A search was made for the biaxial strain in the (001) plane at which the density of CdMoTeO6 (P-42_1m) equals 5.97 g/cm³ to within 0.02 g/cm³, using rev-vdW-DF2 as implemented in VASP 6.6.1. Only the settings -4.5, -3, -1.5 and 0 % can be examined, as the runs are restricted to these values.

A first run at 0 % produces 5.64 g/cm³. Because stretching a crystal usually lowers its density, a result that is too low points to the side of the range where -1.5 % lies, and the run at that setting gave 5.75 g/cm³. The straight line connecting the two latest results crosses the target at about -4.5 %, and the nearest available choice, -4.5 %, gives 5.96 g/cm³. This lies within the tolerance, and the search ended there.